Using PBEsol in VASP, we search for the biaxial strain in the (0001) plane at which the in-plane stress of GaAlN2 (R3m) comes to -8.1 GPa, allowing a deviation of 0.7 GPa. We can run the calculation only at -1.6, -0.8, +0.8 and +1.6 %.

The first run, at +0.8 %, gives 3.6 GPa. The value so far is too high. Since more stretching needs more tensile stress, the next run moves to -0.8 %, which gives -3.9 GPa. A straight line through the last two runs reaches the target at about -1.70 %. The nearest available setting is -1.6 %, and it gives -7.9 GPa. This meets the target -8.1 GPa within the tolerance and ends the search after three runs.